Which pressure gives PbTiO3 (cubic perovskite) a volume per atom of 11.57 Å³, within 0.03 Å³? Runs with r2SCAN in GPAW are used to find it. Runs are available only at 0, 4, 8 and 12 GPa.

At 0 GPa, the first run gives 12.23 Å³. The last result was too high. The next setting was chosen on the side indicated by a known effect. That effect is that pressure lowers the volume per atom. With 8 GPa, the value is 11.77 Å³. A straight line through the last two results meets the target near 11.5 GPa. The run at 12 GPa gives 11.57 Å³. The search finished after three runs. The last result is within the tolerance.